Our candidates are 10 crystals of space group P4/nmm. The goal is a band gap of 3.45 eV, within 0.30 eV. Each calculation uses PBE0 in VASP and covers one crystal. The structures used here come from an earlier relaxation with PBEsol.

We do not need to calculate the mean atomic mass. It is known for all candidates:

| candidate | mean atomic mass (u) |
|---|---|
| CsLiS | 57.30 |
| BaCuSF | 62.98 |
| SrCdF4 | 46.00 |
| LaClO | 63.45 |
| CsNaS | 62.65 |
| CsRbNaScF6 | 40.03 |
| BaSrF4 | 50.16 |
| LiAgSe | 64.59 |
| ZnPbO2 | 76.14 |
| YClO | 46.79 |

Earlier results for crystals of space group P4/nmm link the two properties the opposite way: a higher mean atomic mass mostly comes with a smaller band gap. This holds for crystals of space group P4/nmm, and we use it to guide the choice.

1. We start with CsLiS. The result is 4.25 eV.
2. This is too high, so we go to a crystal with a higher mean atomic mass. That is CsNaS, with 62.65 u. Its result is 4.36 eV.
3. The result for CsNaS moved away from the target. That goes against the rule of thumb. So the mean atomic mass is not all that counts. The search goes on. We are above the target. So we look for a higher mean atomic mass. LiAgSe, at 64.59 u, gives 1.67 eV.
4. This is too low, so we go to a crystal with a lower mean atomic mass. That is BaCuSF, with 62.98 u. Its result is 3.47 eV.

So the search ends here, after four runs. This is the crystal we wanted.